# Choosing the biaxial strain in the (0001) plane to tune the maximum zone-centre phonon frequency without LO shift of Sb2Te2Se (R-3m)

Question: which biaxial strain in the (0001) plane gives Sb2Te2Se (R-3m) a maximum zone-centre phonon frequency without LO shift of 176.4 cm⁻¹, to within 0.8 cm⁻¹? Runs with SIESTA at the PBE+D3(BJ) level settle it. No setting other than 0, +1, +2 and +3 % can be run.

At 0 %, the starting value is 186.9 cm⁻¹. Since the first run was already at an end of the range and came out too high, all remaining settings lie on one side. +1 % is next and gives 183.5 cm⁻¹. A straight line through the last two runs reaches the target near +3.1 %. The nearest available setting, +3 %, gives 170.1 cm⁻¹. A linear estimate from the last two runs puts the target at about +2.1 %, so we run the closest setting, +2 %, and get 176.8 cm⁻¹. This lies close enough to the target of 176.4 cm⁻¹, and the search is complete after four runs.

In order of execution, the runs were as follows.

| strain (%) | max. phonon at Γ, no LO shift (cm⁻¹) |
|---|---|
| 0 | 186.9 |
| 1 | 183.5 |
| 3 | 170.1 |
| 2 | 176.8 |